Selecting among crystals that contain vanadium by their maximum zone-centre phonon frequency without LO shift

The aim is to find, among 9 crystals that contain vanadium, a crystal whose maximum zone-centre phonon frequency without LO shift is 722 cm⁻¹ to within 20 cm⁻¹. Candidates were calculated one after another using PET-OMAD-S in UPET 0.3.1. The table below lists the mean atomic mass of each candidate, which is already known.

| candidate | mean atomic mass (u) |
|---|---|
| Ta2V2CN (P3m1) | 81.6 |
| V4W3 (I4/mmm) | 107.9 |
| VGaGeC (R3m) | 51.3 |
| Li2TaVSe6 (R3) | 72.0 |
| Li2NbVO6 (R3) | 25.4 |
| V3Ga3N8 (P-6) | 33.9 |
| VC (rock salt) | 31.5 |
| HfTaV2N4 (P3m1) | 64.7 |
| TiVW2O8 (Cmm2) | 49.5 |

For crystals that contain vanadium, earlier results indicate that the maximum zone-centre phonon frequency without LO shift is mostly lower where the mean atomic mass is higher. The choice of candidates follows this tendency.

Starting with VGaGeC, the result is 603 cm⁻¹. The value lies below the target. V3Ga3N8, whose mean atomic mass is lower at 33.9 u, is therefore calculated next and gives 917 cm⁻¹. Linear estimate from the last two results: a mean atomic mass of about 44.7 u. The closest remaining candidate is TiVW2O8, at 49.5 u. It gives 773 cm⁻¹. The search ends here without a match. Going by the results so far and the rule that guided the search, the wanted crystal should have a mean atomic mass between 49.5 u and 51.3 u, but none of the untried candidates falls in that range. The closest result was that of TiVW2O8, at 773 cm⁻¹.